On the biaxial strain in the (0001) plane required for a given minimum direct gap of Ga2O3 (R-3c)

For Ga2O3 (R-3c), the biaxial strain in the (0001) plane is sought at which the minimum direct gap equals 2.28 eV within a tolerance of 0.01 eV. The calculations are done with LDA in CP2K. Prior to the calculations, each crystal structure had been relaxed with PBE. Runs are possible at -1, -0.5, 0, +0.5 and +1 %, and at no intermediate or other setting.

The search begins at 0 %, where the result is 2.43 eV. This value is too high. Since a single run does not show in which direction to move, a second run is made at −0.5 %. It gives 2.50 eV. Taking the last two runs and assuming a straight line, the target is expected near +1.07 %. The nearest possible setting is +1 %, and it gives 2.29 eV. The result agrees with the target of 2.28 eV within the tolerance, so the search is complete after three runs.